A search was made for the strain along the line at right angles to a shortest lattice vector under uniaxial stress at which the minimum direct gap of MoS2 (single layer) equals 1.702 eV to within 0.007 eV, using PBE as implemented in GPAW. Calculations are available only at -1.6, -0.8, 0, +0.8 and +1.6 %, so the search is confined to these settings.

Starting at 0 %, the calculation gives 1.665 eV.
This is too low, and a single run does not show in which direction to move, so a second calculation is made at +1.6 %. It gives 1.604 eV.
A linear estimate based on the two most recent runs places the target near -0.97 %, so the next calculation is made at -0.8 %, the closest available setting. It yields 1.699 eV.
This lies within the tolerance, and the search ended there.